Ge3Sn2 (Cm): locating the biaxial strain in the (001) plane that yields a chosen volume per atom

For Ge3Sn2 (Cm), the biaxial strain in the (001) plane is sought at which the volume per atom equals 27.920 Å³ to within 0.060 Å³. The volume per atom is calculated with r2SCAN using VASP 6.6.1. Calculations could be carried out only at the following settings: 0, +0.75, +1.5 and +2.25 %.

Starting at +0.75 %, the calculation yielded 27.788 Å³.

It is known that stretching a crystal usually gives it more volume. As the present value is too low, the search moved to +1.5 %, which gave 28.068 Å³. No available setting gives a result within the tolerance. The two settings on either side of the target of 27.920 Å³ are +0.75 % and +1.5 %, and the closer of them is +0.75 %, which gave 27.788 Å³. Linear interpolation between their results indicates a setting of about +1.10 %.